This study seeks the share of Ti replaced by Zr that brings the density of TiO2 (I4_1/amd) to 4.508 g/cm³, within 0.050 g/cm³, by means of PBE calculations with GPAW. The available runs are restricted to settings of 0, 25, 50, 75 and 100 %.

The first run, at 50 %, gives 4.297 g/cm³. The value lies below the target. To establish the direction of change, a second run at 100 % is made, giving 4.716 g/cm³.

A linear estimate from the last two runs gives about 75 %. The nearest setting that can be used is 75 %, yielding 4.518 g/cm³. The result agrees with the target of 4.508 g/cm³ within the tolerance, which concludes the search.